At which share of Ge replaced by C does the mean nearest-neighbour distance of Si4Ge5Sn (Cm) reach 2.41 Å, within 0.03 Å? Calculations with PET-OMAD-S in UPET 0.3.1 answer this. Only the settings 0, 20, 60, 80 and 100 % are available for runs.

At 100 %, the first run yields 1.91 Å. The search started from an extreme setting. That run gave a value that was too low. All remaining settings therefore lie on one side. The next choice was 80 %, which gave 1.96 Å. This moved toward the target, but not far enough. We go further, to 60 %. The result is 2.01 Å. The step helped but was too small. Going on to 20 % gives 2.23 Å. The value moved the right way but has not reached the target. We continue to 0 %. It yields 2.42 Å. This meets the target of 2.41 Å within the tolerance. The search ends after five runs. Interpolation between the runs puts an exact value of 2.41 Å near 1.1 %.